### Finding a crystal with a target band gap among crystals that contain calcium

Which of 12 crystals that contain calcium has a band gap of 5.79 eV, within 0.20 eV? We calculate the band gap one candidate at a time with revTPSS in VASP 6.6.1. Before these calculations, all structures were relaxed with a different method, r2SCAN. The table below lists the mean atomic mass of each candidate, which is already known:

| candidate | mean atomic mass (u) |
|---|---|
| SrCaTi2O6 (P4/mmm) | 32 |
| Ca2PtRhO6 (C2/m) | 47 |
| RbCaF3 (cubic perovskite) | 37 |
| Ba3CaPd2O6 (C2) | 63 |
| CaSc2HfO6 (P4/mmm) | 40 |
| CaMgS2 (P4/mmm) | 32 |
| NaCa4AsO3 (P-6m2) | 34 |
| CaCu2Sn2 (P4/nmm) | 81 |
| CaZn3O4 (R3m) | 38 |
| Ca3P2O8 (R-3m) | 24 |
| SrCaHfSnO6 (F-43m) | 52 |
| CaTiPd4P4 (C2/m) | 64 |

The choice is guided by earlier results for crystals that contain calcium: where the mean atomic mass is higher, the band gap is mostly smaller.

Starting with SrCaTi2O6, we obtain 1.96 eV. Too low. The next choice is Ca3P2O8, whose mean atomic mass of 24 u is lower, and its result is 5.76 eV. That meets the target of 5.79 eV within the tolerance. The search ends here, after two runs.